This search goes through 9 crystals of space group P6_3/mmc that contain oxygen until one reaches a band gap of 3.759 eV within 0.100 eV. Calculations use G0W0@PBE in VASP, one candidate at a time. All calculations start from structures relaxed with PBEsol.

The table below lists the known mean atomic mass for every candidate.

| candidate | mean atomic mass (u) |
|---|---|
| LaScO3 | 46.37 |
| ScGaO3 | 32.54 |
| YAgO2 | 57.19 |
| LiO | 11.47 |
| YAlO3 | 32.78 |
| CoAgO2 | 49.70 |
| TiO2 | 26.62 |
| CsInO2 | 69.93 |
| GaInO3 | 46.51 |

Earlier results for crystals of space group P6_3/mmc that contain oxygen show that those with a higher mean atomic mass mostly have a smaller band gap. This guides the choice of the next candidate. The search begins with LaScO3, whose band gap is 5.091 eV. The result is above the target. We move to a higher mean atomic mass and try CsInO2 (69.93 u), which gives 3.349 eV. A linear estimate from the last two results points to a mean atomic mass near 64.38 u. The closest remaining candidate is YAgO2, at 57.19 u, with a result of 4.144 eV. The search was aimed at 3.759 eV and is now closed without a result. Going by the results and the rule used to pick candidates, the mean atomic mass should lie between 57.19 u and 69.93 u. No untried candidate sits in that interval. The best approach came from YAgO2, with 4.144 eV.